Which of these 8 crystals of space group R-3m that contain oxygen reaches a density of 6.025 g/cm³ (within 0.100 g/cm³)? We check one candidate after another with optPBE-vdW calculations in VASP. The mean atomic mass is already known for every candidate, as listed below.

```
candidate	mean atomic mass (u)
KInO2	46.5
YCuO2	46.1
InCuO2	52.6
CuAuO2	73.1
AlCuO2	30.6
GaCuO2	41.3
LuCuO2	67.6
InAgO2	63.7
```

In earlier results for crystals of space group R-3m that contain oxygen, the crystals with a higher density were mostly the ones with a higher mean atomic mass, so we use the mean atomic mass to guide the search.

Our first calculation is for CuAuO2. The result is 8.158 g/cm³. That is too high. The next candidate, InCuO2, has a lower mean atomic mass (52.6 u) and gives 6.085 g/cm³. So this crystal matches within the tolerance, and the search stops here.